Question: which biaxial strain in the (100) plane gives GePb2C (Cm) a density of 8.47 g/cm³, within 0.01 g/cm³? It is answered by runs with PET-MAD-S 1.6 in UPET. The setting must be one of -3, -2, -1 and 0 %, as no other runs are possible.

Run one is made at -1 % and gives 8.56 g/cm³.

So far the result is too high, and stretching a crystal usually lowers its density. This points to 0 % as the next setting. It gives 8.47 g/cm³.

Since this lies within the tolerance of the target value, no further runs are needed.